Using GPAW 26.7.0 with HSE06@PBE, we calculate the minimum direct gap of 13 crystals that contain gallium one at a time, until one reaches 4.864 eV within 0.100 eV. All structures had first been relaxed with PBE, and the calculations were then done on those structures.

For every candidate the mean atomic mass is known in advance, as listed below.

```
candidate          mean atomic mass (u)
GaIn2BN4 (Pm)                      45.8
Ga3PO7 (R3m)                       32.0
AlGa2N3 (P6_3mc)                   34.7
AlGaIn2N4 (Fmm2)                   47.8
AlGaBAs3 (P3m1)                    55.4
Cs2GaTlI3F3 (R3m)                  97.8
CsGaS2 (C2/c)                      66.7
Y2AlGa2InN6 (P1)                   45.3
Ga3InAsP3 (Cm)                     61.5
Al2GaInSb4 (Pm)                    90.7
YAlGa2N4 (P-42m)                   38.9
AlGa2As3 (I-4m2)                   65.2
AlGa3InAs5 (Cm)                    72.6
```

In earlier results for crystals that contain gallium, crystals whose mean atomic mass is higher mostly have a minimum direct gap that is smaller. This gives us a reasonable order in which to try the candidates.

Our starting candidate is Ga3InAsP3. Its minimum direct gap turns out to be 1.462 eV.

We are below the target, and a crystal with a lower mean atomic mass comes next: Ga3PO7, at 32.0 u. Its result is 4.839 eV.

Since this falls within the tolerance, this crystal is the answer, found after two runs.